I looked for the biaxial strain in the (0001) plane that gives Zr3NbC4 (R-3m) an in-plane stress of 8.5 GPa, allowing 0.9 GPa either way. The calculations use SevenNet-0 in SevenNet. The available runs cover -2, -1, +1 and +2 % and nothing in between.

My first calculation is at +1 %. It gives 4.1 GPa. With the value too low, I used what is known from physics: more stretching needs more tensile stress. That pointed me to +2 %, and the run gave 8.1 GPa. This result meets the target within the tolerance, and two runs were enough.